Which of 10 crystals of space group P1 has a density of 5.53 g/cm³, within 0.10 g/cm³? The density is calculated with r2SCAN+rVV10 in VASP, one candidate at a time.

The table below gives the mean atomic mass of each candidate, known in advance.

```
candidate,mean atomic mass (u)
Ge5Sn3Se8,84.44
Re2Se4Cl5,78.69
Ge4Sn4SeS7,66.80
Ge2SeS,64.07
Ge4Sn4Se7S,84.39
Sn3Sb6Te7Se5,113.08
W3Te4S2,125.12
SnPb2O4,85.30
Sn4SeS3,81.25
K8TiPbO8,38.66
```

In crystals of space group P1, as earlier results show, the density mostly rises with the mean atomic mass: a higher mean atomic mass goes with a higher density. This guides the search.

The first calculation, for Ge2SeS, gives 4.75 g/cm³. The value lies below the target, so the next candidate needs a higher mean atomic mass. Re2Se4Cl5, with 78.69 u, gives 4.80 g/cm³. The result is below the target. A crystal with a higher mean atomic mass is next, SnPb2O4 at 85.30 u, and it gives 8.04 g/cm³. A linear estimate through the last two points gives a mean atomic mass of about 80.18 u. The nearest candidate still untried is Sn4SeS3, at 81.25 u, and it gives 5.32 g/cm³. That is too low, so the next candidate has a higher mean atomic mass: Ge4Sn4Se7S, with 84.39 u. It gives 5.56 g/cm³. This crystal meets the target, which ends the search after five runs.